Among 10 crystals of space group Pm, I searched for the one whose density is 10.0 g/cm³, with a tolerance of 0.2 g/cm³. I calculated the density for each candidate in turn using r2SCAN in VASP.

For every candidate the mean atomic mass was known beforehand, as shown in the table.

| candidate | mean atomic mass (u) |
|---|---|
| Ni2PtIrSi4 | 77.13 |
| Ag6AsPSe8 | 86.56 |
| Ni8Si7Ge | 46.17 |
| AlGa2InAs3P | 67.12 |
| Ni2Pd4Ge2Sn | 89.67 |
| Cs2GeSnCl6 | 66.99 |
| Hf2NbNiSi4 | 77.61 |
| PtIrSiGe | 122.00 |
| ZrGe2SnO6 | 45.12 |
| Al2GaInSb2As2 | 78.98 |

I chose the next candidate based on earlier results for crystals of space group Pm, where a higher mean atomic mass usually comes with a higher density.

My first calculation was for Ni8Si7Ge, with a result of 6.4 g/cm³.

Because the result was too low, I looked for a higher mean atomic mass and chose Ni2PtIrSi4 at 77.13 u. I got 9.5 g/cm³.

A linear estimate from the last two results pointed to a mean atomic mass of about 82.12 u. I picked Al2GaInSb2As2, with 78.98 u, as the closest remaining crystal and obtained 4.8 g/cm³.

For Al2GaInSb2As2, the value went in the wrong direction, which shows that the mean atomic mass alone does not decide the result. I kept on with the search. To bring the result up, I went to PtIrSiGe, which has a higher mean atomic mass (122.00 u). Its result was 13.2 g/cm³.

To bring the result down, I went to Ni2Pd4Ge2Sn, which has a lower mean atomic mass (89.67 u). Its result was 10.1 g/cm³.

That meets the target of 10.0 g/cm³ within the tolerance, so this is the crystal I wanted, found after five runs.